# Screening crystals that contain germanium for a specified band gap

Among 10 crystals that contain germanium, a band gap of 0.33 eV (tolerance 0.08 eV) is sought. Each candidate is calculated in turn with optB88-vdW using VASP. The crystal structures had been relaxed beforehand with rVV10. Known values of mean atomic mass for the candidates:

| candidate | structure | mean atomic mass (u) |
|---|---|---|
| GeTe | R3m | 100.11 |
| VGe2SbTe5 | P3m1 | 106.22 |
| GaGeSnSbTe5 | P3m1 | 113.42 |
| GePbTeC | R3m | 104.86 |
| Ge4Se3S | Pm | 69.94 |
| GeSnS3 | P2_1/c | 57.50 |
| GePbF4 | P2_1 | 59.30 |
| GeO | Cmce | 44.31 |
| Ge4Sn4Te9S3 | P1 | 100.50 |
| GeBiSbTe4 | R3m | 130.54 |

Among crystals that contain germanium, a higher mean atomic mass mostly goes with a smaller band gap, according to earlier results. The search uses this.

Run 1 is GeO. Its band gap is 1.89 eV. The value is above the target, so Ge4Se3S comes next. Its mean atomic mass, 69.94 u, is higher, and its result is 1.04 eV. From the last two points, a linear estimate points to a mean atomic mass of roughly 91.35 u. GeTe, with 100.11 u, is the nearest candidate left. Its result is 0.67 eV. The straight line through the last two results reaches the target at a mean atomic mass of about 127.83 u, and GeBiSbTe4 (130.54 u) is closest among those left. It gives 0.34 eV. It matches the target of 0.33 eV. Search complete after four runs.